**Finding the biaxial strain in the (001) plane that gives Sr2TiSnO6 (Fm-3m) a chosen density**

At which biaxial strain in the (001) plane does the density of Sr2TiSnO6 (Fm-3m) reach 5.84 g/cm³, to within 0.01 g/cm³? Calculations with rigid-ion Morse in LAMMPS are used to find out. Calculations can be run only at the following settings: -2, -1, 0, +1 and +2 %.

At 0 %, the starting point, the result is 5.71 g/cm³. The current value is too low. It is known that stretching a crystal usually lowers its density, so the appropriate next step is −1 %, for which the value is 5.78 g/cm³. A straight line through the last two runs reaches the target at about −1.9 %. The nearest available setting is −2 %, which gives 5.84 g/cm³. Since this is close enough to 5.84 g/cm³, the search ends at this point.